For Ga2TeSe (P-6m2), we look for the pressure at which the minimum optical phonon frequency comes to 30.04 cm⁻¹, allowing a deviation of 0.60 cm⁻¹. Each run uses rVV10 in the unnamed plane-wave code. Calculations are available only at the following settings: 0, 1, 2, 3 and 4 GPa.

Starting at 0 GPa, the calculation yields 19.84 cm⁻¹. Since the opening run sat at an end of the available settings and fell short of the target, the search can move in one direction only. The next candidate is 1 GPa, which yields 23.86 cm⁻¹. From a linear estimate based on the last two results, the target lies near 2.5 GPa. At 3 GPa, the closest setting, the result is 30.06 cm⁻¹. With 30.06 cm⁻¹ at 3 GPa, the target is met. In total, three runs were needed.